Finding the biaxial strain in the (0001) plane that gives ScInCu2O4 (P-3m1) a chosen density

Which biaxial strain in the (0001) plane gives ScInCu2O4 (P-3m1) a density of 5.42 g/cm³? A deviation of up to 0.02 g/cm³ is accepted. The density is calculated with MACE-MPA-0 in MACE. Only -3, -1.5, 0, +1.5 and +3 % are open to calculation.

A first calculation at 0 % gives 5.30 g/cm³.

Current value: too low. Because stretching a crystal usually lowers its density, we move to −3 %. Result: 5.54 g/cm³.

The linear estimate from the last two runs is about −1.5 %. We take −1.5 %, the nearest available, and obtain 5.42 g/cm³.

The target is 5.42 g/cm³, and this result lies within the tolerance. We stop here.